Which of 10 crystals that contain lead comes to a minimum direct gap of 1.628 eV, within 0.070 eV, was determined through successive HSEsol calculations in VASP, one candidate per run. Before the calculations, the structures were relaxed with r2SCAN+rVV10. The mean atomic mass of each candidate is already known and is listed in the following table.

```
candidate,structure,mean atomic mass (u)
CdPbO2,P4/nmm,87.90
PbBi2Te4,R-3m,162.22
ScPbPI2,P-6m2,107.39
PbS,rock salt,119.63
Pb2TeSe,Pmn2_1,155.24
ScPbPCl2,P-6m2,70.81
PbSe,Cmcm,143.09
ScPbPBr2,P-6m2,88.59
PbIF,P4/nmm,117.70
PbSe,rock salt,143.09
```

For crystals that contain lead, earlier calculations indicate that the minimum direct gap is mostly smaller where the mean atomic mass is higher. The search made use of this.

1. The initial candidate, PbS, has a calculated minimum direct gap of 0.702 eV.
2. As the value is below the target, ScPbPCl2 is chosen next for its lower mean atomic mass of 70.81 u, and it gives 1.627 eV.

Its result meets the target of 1.628 eV within the tolerance, which identifies it as the crystal sought.